Aim: find the strain along [100] under uniaxial stress at which Zr3Hf3CN5 (Cm) has a density of 10.06 g/cm³, within 0.01 g/cm³. Calculations with PBE in VASP 6.6.1. Only the following settings are open for runs: 0, +1, +2 and +3 %.

Initial setting 0 %. Result: 10.22 g/cm³. Value too high at this point. Because stretching a crystal usually lowers its density, the correction points toward +2 %. Run at +2 %: 10.12 g/cm³. A linear estimate gives about +3.2 %. Run at +3 %, nearest possible: 10.06 g/cm³. The run at +3 % gives 10.06 g/cm³, which meets the target. Runs made: three runs.